I wanted to find out which of 10 crystals that contain titanium had a maximum zone-centre phonon frequency without LO shift of 279 cm⁻¹, within 20 cm⁻¹. The candidates were calculated one at a time with HSE06 in the unnamed plane-wave code. Earlier calculations had given the volume per atom for each candidate, as shown in the following table.

```
candidate  structure  volume per atom (Å³)
Ti2SiGeO8      I-4m2                  10.0
TiCu          P4/nmm                  14.2
TiNi4Ge3       Im-3m                  12.4
ZrTiC2          R-3m                  11.5
TiVC2           R-3m                   9.3
Ti3N2           R-3m                  11.0
TiNbMo2        F-43m                  16.0
Ti2WSi2       P4/mbm                  14.5
Ti2NiW        P4/mmm                  14.7
HfTiO4        I4_1md                  11.4
```

Earlier results for crystals that contain titanium showed that those with a larger volume per atom mostly had a lower maximum zone-centre phonon frequency without LO shift, and this was used to guide the choice of candidates. The first candidate was Ti2NiW, with a calculated maximum zone-centre phonon frequency without LO shift of 317 cm⁻¹. Since the result was above the target, I moved to a larger volume per atom and took TiNbMo2 (16.0 Å³). This gave 277 cm⁻¹. The result was within the tolerance, so this crystal was the one looked for.